## Target mean nearest-neighbour distance of CdSe (zinc blende) and the corresponding pressure

For CdSe (zinc blende), the pressure that brings the mean nearest-neighbour distance to 2.595 Å within 0.003 Å was sought through calculations with Stillinger-Weber in LAMMPS 22 Jul 2025. Runs are restricted to the settings 0, 1.5, 3 and 4.5 GPa.

Initially, a value of 2.620 Å was obtained at 0 GPa. The result up to this point was too high. This, together with the fact that pressure usually brings the atoms closer together, led to 1.5 GPa being calculated next, and 2.596 Å was obtained. The target of 2.595 Å was thus met within the tolerance, and no further runs were made.